**Target volume per atom of Al2AsP (R3m): scan over biaxial strain in the (0001) plane**

This search looked for the biaxial strain in the (0001) plane at which Al2AsP (R3m) had a volume per atom of 21.481 Å³, within 0.040 Å³. All runs used MACE-MPA-0 in MACE. Only the settings -1.5, -0.75, 0, +0.75 and +1.5 % were accessible to the calculations.

We started at +0.75 %, which gave 22.148 Å³. So far the value had been too high. It is established that stretching a crystal usually gives it more volume, so 0 % was chosen for the next run, and it gave 21.932 Å³. A straight line through the last two runs reached the target at about −1.57 %. The nearest available setting was −1.5 %, which gave 21.502 Å³. The value fell within the tolerance around the target of 21.481 Å³, which ended the search.

Each run described above appears in the table that follows, in the order in which it was carried out.

```
strain (%)  volume per atom (Å³)
0.75                      22.148
0                         21.932
−1.5                      21.502
```